Selection among crystals of space group P-3m1 by elastic constant C12

The search covers 12 crystals of space group P-3m1. Its aim is an elastic constant C12 of 93.6 GPa, within 6.0 GPa. Each step is one calculation with PET-OMat-S in UPET 0.3.1. Earlier calculations give the mean nearest-neighbour distance of each candidate. The table lists these values.

| candidate | mean nearest-neighbour distance (Å) |
|---|---|
| ZrHf2CN2 | 2.2946 |
| Zr2HfCN2 | 2.2744 |
| NiIr | 2.5384 |
| KEuAu2As2 | 2.8500 |
| BaSrIn4Sb4 | 3.0060 |
| NiPdSn2 | 2.6472 |
| Sc2BN3 | 2.0861 |
| MgTl2C2 | 2.3845 |
| HgSn2Se3 | 2.8585 |
| VFeAs2 | 2.4398 |
| Ta2MoC3 | 2.2157 |
| VCrBi2 | 2.8546 |

Earlier results for crystals of space group P-3m1 show a trend. Those with a larger mean nearest-neighbour distance mostly have a lower elastic constant C12. This guides the choice of candidate.

The first candidate is BaSrIn4Sb4. Its elastic constant C12 comes out as 23.8 GPa. The result falls short. Next comes KEuAu2As2, with a smaller mean nearest-neighbour distance of 2.8500 Å. The calculation gives 53.7 GPa. If the last two results are joined by a straight line, the target corresponds to a mean nearest-neighbour distance of roughly 2.6418 Å. Among those not yet calculated, NiPdSn2 (2.6472 Å) is nearest, and the result is 97.5 GPa. This crystal is the one that was looked for.